# A crystal with the chosen mean nearest-neighbour distance among crystals of four elements

Among 11 crystals of four elements, which one reaches a mean nearest-neighbour distance of 3.002 Å, to within 0.030 Å? Candidates are calculated one by one with PBEsol in VASP.

The candidates and their known mean atomic masses are:

| candidate | structure | mean atomic mass (u) |
|---|---|---|
| Mg3ZnTe2Se2 | Cmmm | 68.9 |
| Ba2FeNiF8 | Cm | 45.1 |
| Mg2HgC3N6 | C2/m | 30.8 |
| NiCu2Ag3Sn2 | Pmm2 | 93.4 |
| Zr3Al3Cu2Pd | P-62m | 65.3 |
| Ta3Nb3GaPt | R-3 | 135.8 |
| Zr2ZnPbO6 | P4/mmm | 55.1 |
| Fe2Ni4PtIr | Pmm2 | 91.7 |
| Al4GaSb2As3 | R3m | 64.6 |
| HfNbRu2N4 | P3m1 | 66.2 |
| YInTeSe | R3m | 102.6 |

For crystals of four elements, those whose mean atomic mass is higher have mostly had a mean nearest-neighbour distance that is larger as well, according to earlier results. That guides which candidate comes next.

The first candidate is Ba2FeNiF8, and its mean nearest-neighbour distance comes out as 2.104 Å. The value falls short, so I move to YInTeSe, where the mean atomic mass is higher (102.6 u). It gives 3.009 Å. That matches the target of 3.002 Å, and the search stops after two runs.